**Tuning the ionisation energy of ZrGeO4 (I4_1/a) by thickness of a film with (001) faces**

The question is which thickness of a film with (001) faces gives ZrGeO4 (I4_1/a) an ionisation energy of 7.562 eV, allowing a deviation of 0.007 eV. I answer it with Quantum ESPRESSO 7.5, at the PBEsol level. Only the settings 5.3, 7.9, 10.5 and 13.2 Å are open to calculation.

The first run, at 5.3 Å, gives 7.413 eV. I began at an extreme setting, and the value came out too low. That leaves the settings on a single side, and of these I take 7.9 Å next. The result is 7.526 eV. That moved toward the target without reaching it. I continue in the same direction to 13.2 Å and get 7.559 eV. The result falls inside the tolerance, and I stop the search at this point.